Matching a target surface energy within films that contain carbon

This entry records a search among 12 films that contain carbon for a surface energy of 1.54 J/m², within 0.07 J/m². I run SevenNet-0 in SevenNet for one candidate at a time. Below is the mean nearest-neighbour distance of each candidate, taken from earlier calculations.

```
candidate          crystal structure    film  mean nearest-neighbour distance (Å)
TaVC2(110)                    P4/mmm   8.7 Å                               2.0891
KLaC2O6(100)                  Pmn2_1   7.7 Å                               1.5331
Zr6CN5(100)                     C2/m   9.8 Å                               2.2157
ZrHfCN(110)                   P4/mmm   4.6 Å                               2.1729
Si4Ge2SnC3(11-20)                R3m   5.3 Å                               2.0084
TaNb2C3(001)                    Immm  19.0 Å                               2.2065
Nb2AlC(10-10)               P6_3/mmc   5.4 Å                               2.2670
Si3GeC2(100)                      C2   5.1 Å                               1.9037
Nb2CrCN2(010)                   Imm2   4.3 Å                               1.9845
TiTaCN(11-20)                    R3m   9.2 Å                               2.0754
Ta2CS(11-20)                    R-3m  11.3 Å                               2.2485
HfTi2CN2(010)                   Imm2   4.3 Å                               2.0135
```

In earlier results for films that contain carbon, the mean nearest-neighbour distance and the surface energy mostly rise together, with a larger mean nearest-neighbour distance usually meaning a higher surface energy. This guides my choice.

1. The first run, on Nb2AlC(10-10), gives 2.45 J/m².
2. That is too high, so I take a crystal with a smaller mean nearest-neighbour distance: HfTi2CN2(010), with 2.0135 Å. It gives 1.52 J/m².

That matches the target of 1.54 J/m², so the search ends here after two runs.